For ScAlGaN3 (I4mm), the band gap should come to 0.637 eV, within 0.005 eV, and the task is to find the biaxial strain in the (001) plane that does this. Calculations are made with PBEsol in VASP. Runs are possible only at the following settings: -3, -2, -1 and 0 %.

The first run, at 0 %, gives 0.702 eV. The starting point was the extreme setting, and the value it produced was too high. Because no setting lies further out, the remaining candidates are all on one side. Running -1 % gives 0.675 eV.

A straight line through the last two runs reaches the target at about -2.4 %. The nearest available setting is -2 %, which gives 0.639 eV. This meets the target of 0.637 eV within the tolerance, which ends the search.

Below is the full list of these runs, in the order in which they were run.

| strain (%) | band gap (eV) |
|---|---|
| 0 | 0.702 |
| -1 | 0.675 |
| -2 | 0.639 |